Finding a crystal of the desired band gap among crystals of space group P-4m2

Calculations with G0W0@PBE in VASP were made one candidate at a time to find which of 10 crystals of space group P-4m2 had a band gap of 3.723 eV, with a tolerance of 0.100 eV. All structures used here had first been relaxed with PBEsol. Already known for all candidates was the mean atomic mass, as shown in the following table.

```
candidate	mean atomic mass (u)
HfTi3O8	37.51
MgHgSe2	95.71
NbGaO4	37.77
ZrHfPd2Sn2	120.00
NbAlO4	30.65
Sc2AlInN4	35.97
V2Co2SiGe	53.41
Zn4Te3Se	90.41
MgScGaC2	32.60
Ti2Ni2SiGe	52.31
```

For crystals of space group P-4m2, earlier work had found that the band gap tended to be smaller when the mean atomic mass was higher. This served as a guide in choosing candidates. The search began with Sc2AlInN4, which gave 2.709 eV. The value lay below the target. The next candidate therefore had a lower mean atomic mass: NbAlO4, with 30.65 u, which gave 3.627 eV. The search ended with NbAlO4, whose value of 3.627 eV was close enough to 3.723 eV.